MgTiO3 (R-3c), volume per atom. Want 10.440 Å³, within 0.030 Å³. Will scan pressure. MACE-MPA-0 calculations in MACE. Settings are limited to 0, 3, 6 and 12 GPa. Other values cannot be run.

First run at 0 GPa: 10.544 Å³. The result is too high. From physics, pressure lowers the volume per atom. So the search goes to 6 GPa. It gives 10.229 Å³. A line through the last two points hits the target near 2.0 GPa. Closest option is 3 GPa. Got 10.382 Å³. None of the settings gives a result within the tolerance. The target, 10.440 Å³, lies between the results of the neighbours 0 GPa and 3 GPa. 3 GPa is nearest, with 10.382 Å³. A straight line between them gives about 1.9 GPa at the target.

Here are the runs in the order they were done.

| pressure (GPa) | volume per atom (Å³) |
|---|---|
| 0 | 10.544 |
| 6 | 10.229 |
| 3 | 10.382 |